For CaSe (rock salt), find the pressure at which the density comes to 4.042 g/cm³ within 0.040 g/cm³. Each run is a calculation with r2SCAN in VASP. Only the following settings are available: 0, 1.5, 3 and 6 GPa.

Starting at 1.5 GPa, the result is 3.876 g/cm³. Known from physics: pressure raises the density. With the current value too low, the search moves to 3 GPa and obtains 3.972 g/cm³. The value moved toward the target without reaching it. Going further, to 6 GPa, gives 4.147 g/cm³. Conclusion: no setting meets the target. 3 GPa and 6 GPa are neighbours, and the target of 4.042 g/cm³ falls between their results without either coming within the tolerance. Closest is 3 GPa at 3.972 g/cm³, and linear interpolation puts the target near 4.2 GPa.